**Search for a target ionisation energy among films that contain zinc**

The ionisation energy of 8 films that contain zinc is calculated one candidate at a time, with PW91 in SIESTA 5.4.2, until one comes within 0.090 eV of 4.739 eV. The structures used here had been relaxed previously with a separate method, PBEsol. The candidates and their band gaps, taken from earlier calculations, are as follows.

| candidate | crystal structure | film | band gap (eV) |
|---|---|---|---|
| MgZnO2(010) | C2/m | 4.5 Å | 0.19 |
| ZnSnSbAs(11-20) | R3m | 4.3 Å | 0.72 |
| MgZnCd2S4(11-20) | P3m1 | 8.0 Å | 2.49 |
| Mg2Zn3Se2S3(11-20) | R3m | 7.9 Å | 2.91 |
| V2Zn2O7(110) | C2/m | 15.1 Å | 2.21 |
| VZn2BAs4(100) | I-4 | 5.3 Å | 0.29 |
| ScZnInO4(11-20) | R3m | 5.1 Å | 1.83 |
| K4ZnAsP(11-20) | R3m | 5.6 Å | 0.98 |

Previous results for films that contain zinc show band gap and ionisation energy rising together in most cases, those with a larger band gap having a higher ionisation energy. This was used to direct the search.

Starting with V2Zn2O7(110), the calculated value is 7.171 eV.

The result lies above the target, so ZnSnSbAs(11-20), whose band gap is smaller at 0.72 eV, is calculated next. It yields 4.863 eV.

To lower the result, a candidate with a smaller band gap is selected: VZn2BAs4(100) (0.29 eV), giving 4.757 eV.

This crystal is therefore the one sought.